The aim here is to find the share of Se replaced by S at which Zn2TeSe (P3m1) attains a density of 5.525 g/cm³, to within 0.030 g/cm³. The answer comes from calculations with PBEsol, run in the unnamed plane-wave code. Calculations are available only at the following settings: 0, 33.3, 66.7 and 100 %.

Starting at 100 % gives a value of 5.146 g/cm³. The search began at the very edge of the available settings, and that first result fell short. The next step was therefore 66.7 %, and it produced 5.302 g/cm³. The two latest results, joined by a straight line, suggest about 19 %. At 33.3 %, the closest available value, the calculation gives 5.445 g/cm³. A linear estimate from the two most recent results points to roughly 15 %. The closest setting that can be used is 0 %, and it yields 5.578 g/cm³. The target of 5.525 g/cm³ lies between the results for 0 % and 33.3 %, two settings that sit next to each other, and both fall outside the tolerance. The better of them is 0 %, with 5.578 g/cm³. Were a setting between them available, linear interpolation indicates it would lie near 13 %.